### In search of the right strain along [001] under uniaxial stress: the maximum zone-centre phonon frequency without LO shift of HfTiO4 (I-4m2)

My question here is simple: what strain along [001] under uniaxial stress brings the maximum zone-centre phonon frequency without LO shift of HfTiO4 (I-4m2) to 688.63 cm⁻¹, give or take 0.40 cm⁻¹? To find out, I ran PBEsol calculations in VASP 6.6.1. I could only run the calculations at 0, +1, +2 and +3 %, so the answer has to come from those settings.

The first calculation, at +3 %, comes out at 691.35 cm⁻¹. At the edge of the available range, the first setting gives a value above the target. The search is thus restricted to one side. Setting +1 % is tried next and yields 685.92 cm⁻¹. By a straight line through the last two points, the target should lie around +2.0 %. At +2 %, the nearest setting, the result is 688.82 cm⁻¹. This falls within the tolerance, and I stopped there.